We run UPET with PET-OMat-S at several values of the strain along [010] under uniaxial stress until the uniaxial stress of CaTi2O4 (Cmcm) lies within 0.3 GPa of 2.5 GPa. We restrict the calculations to the settings -1.6, -0.8, +0.8 and +1.6 %, since the setup admits no others.

We begin with a run at -1.6 %. It gives -3.2 GPa.

The current value is too low. Since more stretching needs more tensile stress, the search moves to +0.8 %, which gives 1.8 GPa.

The value moves toward the target but falls short, so we go further, to +1.6 %, and obtain 3.4 GPa.

The search ends without a match. Settings +0.8 % and +1.6 % sit next to each other and their results enclose 2.5 GPa, yet both miss the tolerance. The nearer one is +0.8 % at 1.8 GPa. Interpolating linearly between them gives roughly +1.15 %.